**Choice of the pressure for a given mean nearest-neighbour distance of ZrOs2 (P6_3/mmc)**

Calculations with PBE in VASP 6.6.1 are used to find at which pressure the mean nearest-neighbour distance of ZrOs2 (P6_3/mmc) comes to 2.706 Å, within 0.001 Å. The choice of setting is limited to 0, 1.5, 3 and 4.5 GPa.

The search begins at 0 GPa, which gives 2.720 Å. So far the value is too high. We know that pressure usually brings the atoms closer together. The search therefore moves to 3 GPa and obtains 2.710 Å. From a straight line through the last two points, the target lies at about 4.2 GPa. The run at 4.5 GPa gives 2.706 Å. The target is met within the tolerance, and the search is complete.